# Target formation energy within a set of crystals that contain barium

Using VASP with PBEsol, the formation energy is calculated for candidates from 11 crystals that contain barium, one at a time, until one reaches −2.4762 eV/atom within 0.0700 eV/atom.

Earlier calculations give the following values of volume per atom for the candidates.

```
candidate,structure,volume per atom (Å³)
Ba2TiMnO6,P4/mmm,12.24
BaYbMg4Bi4,C2/m,31.27
BaTaNO2,P4mm,13.89
Ba2CaFeO4,Pmmm,16.77
BaReO3,P6_3mc,15.29
Ba2SiO4,Pnma,15.62
BaNa4S2I2,P4/mmm,33.63
Ba3CaPd2O6,C2,16.03
BaTaO3,cubic perovskite,13.51
Ba2TaPO6,P4/mmm,13.34
BaLaCuBO5,P4bm,12.68
```

Among crystals that contain barium, a larger volume per atom has mostly gone with a higher formation energy in earlier results. This trend is used to choose which candidate to try. First to be calculated is BaNa4S2I2, with a formation energy of −1.3204 eV/atom. The result lies above the target. The next choice, Ba2CaFeO4, has a smaller volume per atom of 16.77 Å³ and gives −2.1939 eV/atom. With the value above the target, a candidate with a smaller volume per atom is needed, and BaTaNO2 (13.89 Å³) gives −2.4729 eV/atom. That matches the target of −2.4762 eV/atom to within tolerance, so this crystal is the one sought, found after three runs.